The question was at which biaxial strain in the (001) plane the density of Al4Co2RhRu (I4/mmm) reaches 7.16 g/cm³, within 0.02 g/cm³. It was answered by calculations with r2SCAN in the unnamed code. Runs can only be carried out at the following settings: -1.5, -0.75, 0, +0.75 and +1.5 %.

First, a run at 0 % was made, giving 7.26 g/cm³. Because the result so far was too high and stretching a crystal usually lowers its density, +1.5 % was chosen next. It gave 7.11 g/cm³. A straight line through the last two results gives about +1.00 % for the target. The nearest available setting is +0.75 %, which gave 7.19 g/cm³. The target of 7.16 g/cm³ could not be met within the tolerance. It falls between the results for +0.75 % and +1.5 %, two neighbouring settings, and of these +0.75 % is closer, with 7.19 g/cm³. Interpolating linearly between the two results places the target at about +1.03 %.